Runs with PET-MAD-S 1.6 in UPET 0.3.1 are used to find the pressure at which HfTi2O6 (C222) reaches a lattice parameter b of 10.00 Å. A deviation of up to 0.01 Å is accepted. Calculations are available only at 0, 1, 2 and 4 GPa.

At 1 GPa, the first run gives 10.21 Å. A result that is too high calls for a change of setting. The change is chosen because pressure usually shortens the lattice parameters. 4 GPa is taken next. It yields 10.00 Å. The result matches the target of 10.00 Å within the tolerance. No further run is needed.